# The density of AlB2PN2 (I-4m2) as a function of strain along [100] under uniaxial stress

For AlB2PN2 (I-4m2), we need the strain along [100] under uniaxial stress at which its density comes to 3.25 g/cm³ within 0.01 g/cm³. We find it with PET-MAD-S 1.6 runs in UPET 0.3.1. Any run has to use one of -3.6, -2.4, -1.2 and 0 %.

Starting at 0 %, the calculation yields 3.17 g/cm³. So far the result is too low. Given that stretching a crystal usually lowers its density, -2.4 % is the natural next step, and it gives 3.23 g/cm³. From a straight line through the two latest results, the target should lie near -3.2 %. The closest setting, -3.6 %, gives 3.25 g/cm³. The target of 3.25 g/cm³ is thus met within the tolerance after three runs.

All runs, in the sequence in which they were carried out, are collected here.

```
strain (%)  density (g/cm³)
0                      3.17
-2.4                   3.23
-3.6                   3.25
```